At which pressure does the density of states near the Fermi level of NaZn2 (P6/mmm) come to 0.335 states/eV per atom, to within 0.004 states/eV per atom? This question is addressed through PBEsol calculations carried out in GPAW 26.7.0. The available settings are limited to 0, 4, 8 and 16 GPa, and calculations at intermediate values are not possible.

The initial run was made at 16 GPa and produced 0.249 states/eV per atom. The starting setting was the most extreme one available. Its value fell short of the target. Settings on the far side do not exist, so the search moved the other way. With 4 GPa, the value is 0.286 states/eV per atom. The last step went in the right direction but not far enough, so the next run was made further on, at 0 GPa. It gave 0.338 states/eV per atom. The result is within the tolerance, so no further runs are required. An interpolation between the runs indicates that a value of exactly 0.335 states/eV per atom corresponds to roughly 0.23 GPa.